Search among 13 crystals that contain tantalum for a bulk modulus of 278.3 GPa, tolerance 7.0 GPa. Method: PET-OMat-S in UPET, one candidate per run. Formation energy for each candidate, known from earlier calculations:

```
candidate	structure	formation energy (eV/atom)
Ti2TaNiSi4	Pm	-0.49
Hf2TaNbGe4	Pmmm	-0.28
Ta2NbSiC2	I4mm	-0.32
TaNbVC3	C2/m	-0.52
TaNbN2	P4/mmm	-0.90
Ta2Co4Si3Ge	Amm2	-0.39
TaAlN2	P-6	-0.80
Ta8NbWC10	P2/m	-0.54
TaCu	R-3m	0.26
TiTaPt2Si4	P2/m	-0.53
HfTa2CrW2	C2/m	0.13
Ta2WMoN4	P-6m2	-0.73
TaNbMo2P4	Imm2	-0.79
```

Earlier results for crystals that contain tantalum show that a higher formation energy mostly goes with a lower bulk modulus. This guides the choice. Run 1 is TaNbMo2P4. The bulk modulus comes out at 196.6 GPa. Too low, so we look for a lower formation energy. TaNbN2 has -0.90 eV/atom. It gives 281.0 GPa. That matches the target of 278.3 GPa. This is the crystal sought.